For WMo3S8 (Pmm2), the biaxial strain in the (010) plane is sought at which the in-plane stress equals 3.005 GPa to within 0.400 GPa. Each run uses PBE+D3(BJ) in VASP. The available settings are limited to -1.6, -0.8, +0.8 and +1.6 %.

At +1.6 %, the first run yields 4.345 GPa. The value so far is too high. Since more stretching needs more tensile stress, the next setting is -0.8 %, which gives -2.375 GPa. The last two runs, joined by a straight line, point to about +1.12 %. At +0.8 %, the nearest available setting, the result is 2.239 GPa. The results for +0.8 % and +1.6 %, two neighbouring settings, lie on either side of 3.005 GPa and both miss the tolerance. The best available setting is +0.8 %, giving 2.239 GPa. By linear interpolation, the target corresponds to approximately +1.09 %.